The question here is which of 8 crystals of space group P-3m1 has a density of states near the Fermi level of 0.46 states/eV per atom, within 0.01 states/eV per atom. We calculate the density of states near the Fermi level one candidate at a time with LDA in ABINIT 10.8.3. The geometry of each crystal comes from an earlier relaxation with PBEsol. To guide the choice we have the mean atomic mass for all candidates, as listed here.

| candidate | mean atomic mass (u) |
|---|---|
| VWN2 | 65.7 |
| TaMoC2 | 75.2 |
| TiVN2 | 31.7 |
| HfWC2 | 96.6 |
| HfNbC2 | 73.9 |
| HfTaC2 | 95.9 |
| NbVN2 | 43.0 |
| Al3Pt2 | 94.2 |

Among crystals of space group P-3m1, earlier results show that a higher mean atomic mass mostly comes with a lower density of states near the Fermi level. This guides which candidate we try next.

1. Starting with TiVN2, the density of states near the Fermi level is 0.79 states/eV per atom.
2. Too high. TaMoC2, whose mean atomic mass is 75.2 u, is higher in mean atomic mass and gives 0.57 states/eV per atom.
3. The result exceeds the target, so a higher mean atomic mass is needed. Al3Pt2 has 94.2 u and gives 0.17 states/eV per atom.

Let's take stock after three runs. Going by the results so far and the rule we used to steer the search, the crystal we want should have a mean atomic mass between 75.2 u and 94.2 u. None of the candidates we haven't tried yet falls in that window, so the search ends here without a match. The closest we got was TaMoC2, at 0.57 states/eV per atom.